Screening crystals with the zinc-blende structure that contain nitrogen for a given maximum zone-centre phonon frequency without LO shift

This section identifies which of 8 crystals with the zinc-blende structure that contain nitrogen reaches a maximum zone-centre phonon frequency without LO shift of 466 cm⁻¹ to within 8 cm⁻¹. Each candidate is calculated in turn with LDA in Quantum ESPRESSO.

For each candidate, the mean atomic mass is available in advance, as listed below.

| candidate | mean atomic mass (u) |
|---|---|
| GaN | 42 |
| VN | 32 |
| ZrN | 53 |
| InN | 64 |
| TiN | 31 |
| BN | 12 |
| NbN | 53 |
| AlN | 20 |

Among crystals with the zinc-blende structure that contain nitrogen, a higher mean atomic mass mostly goes with a lower maximum zone-centre phonon frequency without LO shift, according to earlier results. The search uses this trend. As the first candidate, VN has a maximum zone-centre phonon frequency without LO shift of 572 cm⁻¹. Since the result exceeds the target, the next candidate has a higher mean atomic mass. This is GaN (42 u), which gives 553 cm⁻¹. To lower the result, we select ZrN, with a higher mean atomic mass of 53 u. Its value is 502 cm⁻¹. A straight line through the two most recent results meets the target at a mean atomic mass near 61 u. The nearest remaining candidate, InN with 64 u, gives 468 cm⁻¹. This matches the target of 466 cm⁻¹, so the search ends with this crystal.